The goal is an ionisation energy of 4.654 eV, within 0.100 eV. There are 11 films with (110) faces to choose from, and each is calculated with HSE03 in VASP 6.6.1 only when needed. Structures were not relaxed with the method used here but earlier, with PBE.

Known from earlier calculations, the band gap of each candidate is given in the following table.

| candidate | crystal structure | film | band gap (eV) |
|---|---|---|---|
| InSb(110) | zinc blende | 14.1 Å | 0.81 |
| RbKIBr(110) | P4/mmm | 14.1 Å | 4.79 |
| Sb4Te3Se3(110) | C2/m | 14.0 Å | 0.87 |
| YScN2(110) | P4/mmm | 4.7 Å | 1.24 |
| CdBiS2Br(110) | C2/m | 7.8 Å | 2.67 |
| GaSb(110) | zinc blende | 13.2 Å | 0.86 |
| GePbSe2(110) | P4/mmm | 6.0 Å | 1.40 |
| TiS2(110) | Pca2_1 | 12.7 Å | 1.24 |
| Ga2SbP(110) | Pmn2_1 | 10.7 Å | 1.35 |
| ZnGeP2(110) | I-42d | 7.8 Å | 1.19 |
| Mg4SnPb(110) | – | 10 Å, Sn at the surface | 0.25 |

Earlier results for films with (110) faces show that those with a larger band gap mostly have a higher ionisation energy, and this guides the choice.

As a first candidate, Mg4SnPb(110) gives 3.701 eV. With the value below the target, GePbSe2(110) is chosen for its larger band gap of 1.40 eV. It yields 4.711 eV. The search among the candidates therefore ends with this crystal, whose result lies within the tolerance.